Selection of a crystal with a target maximum zone-centre phonon frequency without LO shift from crystals that contain gallium

Calculations with PET-OMat-S in UPET are used to identify which of 10 crystals that contain gallium has a maximum zone-centre phonon frequency without LO shift of 588.23 cm⁻¹, within 20.00 cm⁻¹. The candidates are treated one at a time. The following table gives the mean atomic mass of every candidate, which is known in advance.

```
candidate           mean atomic mass (u)
GaCuRe2 (P4/mmm)                  126.42
Al2GaAs3 (Cmcm)                    58.08
AlGa2BSb4 (R3m)                    83.03
Al5GaInAs7 (Cm)                    60.28
AlGa2BN4 (P-42m)                   29.16
YAl2GaN4 (Cm)                      33.58
AlGaNi4Re2 (C2/m)                  87.99
NaGa4 (I4/mmm)                     60.38
Al3Ga2Sb4P (R3m)                   73.84
Al2GaInSb4 (P-4m2)                 90.69
```

The choice is guided by earlier results for crystals that contain gallium, in which those with a higher mean atomic mass mostly have a lower maximum zone-centre phonon frequency without LO shift.

The search begins with AlGa2BN4, which gives 739.22 cm⁻¹. Since the value is too high, a candidate with a higher mean atomic mass follows, namely Al2GaAs3 with 58.08 u. The calculation gives 335.75 cm⁻¹. A straight line through the last two results puts the target at a mean atomic mass of about 39.98 u. Of those left, YAl2GaN4 comes nearest (33.58 u), and it gives 709.85 cm⁻¹. The search ends here without a match. Taken together with the guiding rule, the results so far place the mean atomic mass of the wanted crystal between 33.58 u and 58.08 u, yet none of the untried candidates falls in this interval. The closest result, obtained after three runs, was that of YAl2GaN4, at 709.85 cm⁻¹.